## Biaxial strain in the (0001) plane as a handle on the minimum direct gap of HfSnSe4 (P-3m1)

At which biaxial strain in the (0001) plane does the minimum direct gap of HfSnSe4 (P-3m1) reach 0.97 eV, to within 0.01 eV? We answer this with rev-vdW-DF2 calculations in VASP. We can run the calculations at -1, 0, +1 and +2 %, and at no other settings.

The search begins with a run at 0 %, which gives 0.90 eV. The result lies too low. A single run shows no direction, so we add one at -1 %, giving 0.86 eV. From the last two runs, a linear estimate places the target at about +1.7 %. At +2 %, the nearest available setting, we obtain 0.97 eV. The run at +2 % gives 0.97 eV, which meets the target of 0.97 eV. This took three runs.